At what strain along [001] under uniaxial stress does YScAlN3 (Imm2) have a mean nearest-neighbour distance of 2.176 Å, within 0.001 Å? Calculations with PET-OMat-S in UPET 0.3.1 answer this. The data cover the settings 0, +1.2, +2.4 and +3.6 % and no others.

Starting at 0 % yields 2.167 Å. The value so far is too low. Since stretching a crystal usually moves its atoms apart, the next setting is +2.4 %, on the side this points to. It gives 2.182 Å. A straight line through the last two runs reaches the target at about +1.4 %. The nearest available setting is +1.2 %, which gives 2.176 Å. The search is complete after three runs, since the result lies within the tolerance.